### Adjustment of strain along [010] under uniaxial stress to a target mean nearest-neighbour distance in Ba3Cd2As4 (C2/m)

The target is a mean nearest-neighbour distance of 2.914 Å for Ba3Cd2As4 (C2/m), with a tolerance of 0.001 Å. The strain along [010] under uniaxial stress is varied between runs, each calculated with PBE in VASP 6.6.1. At settings other than -3.6, -2.4, -1.2 and 0 %, no runs could be done.

At -1.2 %, the first calculation yields 2.920 Å. The current result is too high, and stretching a crystal usually moves its atoms apart. This fixes the side on which the next setting is chosen. At -3.6 % the calculation gives 2.907 Å.

By a linear estimate based on the last two runs, the target lies at about -2.3 %. The next run is therefore at -2.4 %, with the result 2.913 Å. With 2.913 Å at -2.4 %, the target of 2.914 Å is met.